The aim is to find, among 16 crystals that contain calcium, one with a Young's modulus of 176.24 GPa, within 7.00 GPa. We calculate the Young's modulus for one candidate at a time with PET-OMAD-S in UPET. From earlier calculations, the candidates have the following values of mean nearest-neighbour distance:

```
candidate                  mean nearest-neighbour distance (Å)
Ca3CdO4 (Pm-3m)                                           2.37
CaCrO4 (I4_1/amd)                                         1.76
CaNi2Si2 (I4/mmm)                                         2.44
Ca2Mg4Te3S3 (C2/m)                                        2.71
Ca2AsH (P4/mmm)                                           2.52
CaCu5 (P6/mmm)                                            2.54
CaCl2 (Pbcn)                                              2.71
Ca2GaPb (Amm2)                                            3.02
Sr3CaO4 (Pm-3m)                                           2.52
SrCa3Pb12 (Im-3m)                                         3.42
Sr3Ca3V4O14 (Cmmm)                                        2.04
Ca4CCl4 (I4/mmm)                                          2.69
CaPd (CsCl type)                                          3.00
CaSnBi2 (P4/mmm)                                          3.41
Ca4SeO3 (Pm-3m)                                           2.58
CaSnO3 (cubic perovskite)                                 2.18
```

In earlier results for crystals that contain calcium, the ones with a larger mean nearest-neighbour distance have mostly had a lower Young's modulus. We use this to pick the next candidate.

The first candidate is Ca4SeO3, with a Young's modulus of 140.52 GPa. The result is below the target, so the next candidate should have a smaller mean nearest-neighbour distance. Ca3CdO4, with 2.37 Å, comes out at 173.24 GPa. Ca3CdO4 comes out at 173.24 GPa, close enough to 176.24 GPa. In all, the search needed two runs.